### A crystal with a chosen effective electron mass among crystals that contain magnesium

Here is how I searched the 14 crystals that contain magnesium for one with an effective electron mass of 0.36 mₑ, to within 0.02 mₑ. Each effective electron mass was calculated separately with LAK in VASP 6.6.1.

The table below lists the band gap of each candidate, taken from earlier calculations.

| candidate | band gap (eV) |
|---|---|
| MgZnO2 (R3m) | 2.4 |
| Mg2P2O7 (C2/m) | 6.4 |
| MgZnGe2As4 (I-4) | 0.9 |
| Mg2Sb2O7 (C2/m) | 3.0 |
| MgZnSe2 (R3m) | 2.5 |
| MgS2 (Pa-3) | 3.2 |
| Mg2Bi2O7 (C2/m) | 0.9 |
| MgZn2SeS2 (P3m1) | 2.6 |
| Cs2MgCdBr6 (P-3m1) | 4.0 |
| MgZnSe2 (P3m1) | 2.5 |
| Ba2MgTeO6 (Fm-3m) | 3.0 |
| Mg4SeO3 (Pm-3m) | 4.2 |
| Mg2As2O7 (C2/m) | 4.3 |
| Mg2TiGeO6 (R3) | 3.8 |

Earlier results for crystals that contain magnesium show that those with a larger band gap mostly have a larger effective electron mass, and I used this to guide the choice.

For MgZnO2, the first one I calculated, the result was 0.29 mₑ.

That is too low, so next I took a crystal with a larger band gap: MgZn2SeS2, whose band gap is 2.6 eV. It gave 0.22 mₑ.

MgZn2SeS2 did not behave as the rule of thumb suggested and moved the result away from the target. Evidently the band gap is not the whole story, and I kept going. Since the result was below the target, I moved to Mg2Sb2O7, with a larger band gap of 3.0 eV, and got 0.36 mₑ.

This is therefore the crystal the search was meant to find, reached after three runs.